## Finding the shear strain between [110] and [001] that gives KNbO3 (P4mm) the wanted band gap

This memo describes a search for the shear strain between [110] and [001] at which KNbO3 (P4mm) has a band gap of 1.974 eV, within 0.010 eV. Each run is a calculation with LDA (VWN) in FLEUR. Before these calculations, the structures were relaxed with HSE06. Calculations can be run only at the following settings: 0, +1.8, +3.6 and +5.4 %.

The first run, at 0 %, gives 1.562 eV. The starting setting sat at the edge of what is available, and the value it produced is too low. That leaves only settings on one side. Running +3.6 % next gives 1.969 eV. With this result inside the tolerance, the search for 1.974 eV is complete after two runs.